For Al2Ru (Fddd), the volume per atom depends on the strain along [010] under uniaxial stress. The aim is a volume per atom of 13.26 Å³, within 0.01 Å³. We calculate it with LDA in the unnamed code. The choice of setting is limited. A run can be made at -1.5, -0.75, 0, +0.75 and +1.5 % only.

The first setting is 0 %. It gives 13.39 Å³.
So far the result is too high. It is known that stretching a crystal usually gives it more volume. The search therefore moves to -1.5 %. The value there is 13.26 Å³.
This lies within the tolerance of the target, so the search ends.